The search covers 14 films that contain tin, with the aim of finding an electron affinity of 2.8 eV (tolerance 0.1 eV). Candidates were calculated one after another with PBE in SIESTA. All crystal structures were relaxed beforehand with PBEsol. Values of the band gap from earlier calculations are collected below for all candidates.

\begin{tabular}{lrrr}
\hline
candidate & crystal structure & film & band gap (eV) \\
\hline
CdSnO3(11-20) & R-3 & 8.2 Å & 1.23 \\
GeSn(110) & zinc blende & 4.3 Å, H-capped & 1.69 \\
La2CdSnO6(001) & P2\_1/c & 12.0 Å & 1.79 \\
Si2GeSn(11-20) & P3m1 & 6.1 Å, H-capped & 1.88 \\
SnSiO4(010) & Cmmm & 6.4 Å & 1.65 \\
MgTi2SnO6(0001) & – & 9 Å, Sn at the surface & 2.88 \\
Si2GeSnC2(11-20) & P3m1 & 5.2 Å & 0.00 \\
Na4SnS4(001) & P-42\_1c & 6.9 Å & 2.22 \\
SrMoSnO6(11-20) & P312 & 8.0 Å & 1.41 \\
Zr3Sn3Se2S10(110) & – & 8 Å, Se at the surface & 0.72 \\
SnPb4Se5(100) & I4/mmm & 4.3 Å & 1.39 \\
SnS(010) & Pnma & 4.0 Å & 1.21 \\
SnF2(001) & P2\_12\_12\_1 & 16.5 Å & 3.51 \\
Si3GeSn2(100) & Imm2 & 4.1 Å, H-capped & 1.53 \\
\hline
\end{tabular}

The choice of candidates relied on earlier results for films that contain tin, in which the electron affinity is mostly smaller where the band gap is larger.

The calculation for SrMoSnO6(11-20), taken first, yields 5.5 eV.

The value lies above the target. SnF2(001), whose band gap is larger at 3.51 eV, was calculated next and gives 2.0 eV.

Linear estimate: a band gap of about 3.03 eV. Nearest remaining candidate: MgTi2SnO6(0001), with 2.88 eV. Result: 2.8 eV.

This crystal meets the criterion, and the search stops here.